Suppose we need WMo3SeS7 (P3m1) with a mean nearest-neighbour distance of 2.4127 Å, within 0.0010 Å. Which biaxial strain in the (0001) plane achieves this? Calculations with PBE+D3(BJ) in the unnamed code will tell. Calculations are available only at the following settings: -1, 0, +1 and +2 %.

A first calculation at +2 % returns 2.4266 Å.

The value so far is too high. Because stretching a crystal usually moves its atoms apart, the next setting should lie on the side this indicates, so we try 0 %. It gives 2.4125 Å.

Since this result is within the tolerance of the target, no further run is needed.

By interpolation, the setting for exactly 2.4127 Å is about +0.03 %.